### Share of Zr replaced by Ti as a control parameter for the elastic constant C13 of ZrH2 (I4/mmm)

The question addressed here is the share of Zr replaced by Ti needed for the elastic constant C13 of ZrH2 (I4/mmm) to reach 127 GPa within 1 GPa. It is answered by PBEsol calculations run in Quantum ESPRESSO. Calculations are available only at 0, 25, 75 and 100 %.

The search starts at 75 %, where the result is 122 GPa. This is too low, and a single run does not show which direction raises it, so a second run is made at 0 %. It gives 116 GPa. Since the step took the result further from the target, the next run goes the opposite way, to 100 %. The result is 126 GPa. This satisfies the tolerance around the target 127 GPa, and the search concludes after three runs.